The pressure is sought at which the change in volume per atom of Al3Pt2 (P-3m1) comes to -4.0 % (tolerance 0.3 %). Method: r2SCAN in VASP 6.6.1. The search is restricted to the settings 4, 8, 12 and 16 GPa.

First, at 12 GPa, the result is -6.0 %.

Too low, but which way to go is not yet known. At 4 GPa: -2.2 %.

A linear estimate puts the target at about 7.8 GPa, so 8 GPa is next and gives -4.2 %.

This lies within the tolerance. Done after three runs.